This search looks through 12 crystals that contain phosphorus for a minimum direct gap of 1.231 eV, within 0.100 eV. I ran HSE06 calculations in Quantum ESPRESSO 7.5 for one candidate after another. All structures used here had first been relaxed with r2SCAN.

Known mean atomic mass of the candidates:

\begin{tabular}{lrr}
\hline
candidate & structure & mean atomic mass (u) \\
\hline
AgPN2 & I-42d & 41.7 \\
NiSi3P4 & I-42m & 33.4 \\
CsCdP & P4/nmm & 92.1 \\
NaMgP & P4/nmm & 26.1 \\
Sr2AuP & Heusler & 100.8 \\
Li3PO4 & Pnma & 14.5 \\
Ca2AuP & Heusler & 77.0 \\
ZnP4 & P2\_1/c & 37.9 \\
B2PN & R3m & 16.7 \\
B2PN & P3m1 & 16.7 \\
CdP4 & P2\_1/c & 47.3 \\
BP & zinc blende & 20.9 \\
\hline
\end{tabular}

For crystals that contain phosphorus, earlier results show that a higher mean atomic mass mostly goes with a smaller minimum direct gap, and I choose the next candidate on that basis.

I began with Ca2AuP, whose minimum direct gap I calculated as 0.652 eV.

To bring the value up, I picked CdP4, with a lower mean atomic mass (47.3 u), and got 1.207 eV.

This is the crystal the search was meant to find, and no further candidates need checking.